The volume per atom of Ga2AsCl (Pmn2_1) depends on the biaxial strain in the (001) plane, and PBEsol runs in VASP are used to find where it reaches 25.44 Å³, within 0.05 Å³. The workflow accepts -2, -1, 0, +1 and +2 % as settings and no others.

A first calculation at 0 % gives 26.00 Å³. It is known that stretching a crystal usually gives it more volume. As the value so far is too high, −2 % is the appropriate next setting. It yields 25.47 Å³. That lies within the tolerance, which ends the search.